### A target minimum direct gap among crystals of space group Fm-3m that contain chlorine

This search looks for a minimum direct gap of 3.6 eV, within 0.1 eV, among 9 crystals of space group Fm-3m that contain chlorine. Each candidate is calculated in turn with PBEsol in VASP. Before computing these properties, we relaxed each structure with PBE. We list the candidates together with their known mean atomic masses.

| candidate | mean atomic mass (u) |
|---|---|
| Li6CdCl8 | 29.18 |
| Cs2AgSbCl6 | 70.81 |
| Cs2ZrCl6 | 63.30 |
| Rb2TeCl6 | 56.80 |
| Na6CdCl8 | 35.60 |
| Cs2TeCl6 | 67.35 |
| K6CdCl8 | 42.04 |
| CsTlCl3 | 88.73 |
| Rb2ZrCl6 | 52.76 |

Earlier results for crystals of space group Fm-3m that contain chlorine show that a higher mean atomic mass mostly goes with a smaller minimum direct gap. This trend guides the choice of candidates.

1. We compute K6CdCl8 first and obtain 4.0 eV.
2. The result is too high. We therefore pick a crystal with a higher mean atomic mass: Rb2ZrCl6, at 52.76 u. It gives 3.6 eV.

With this result inside the tolerance, the search identifies this crystal and stops.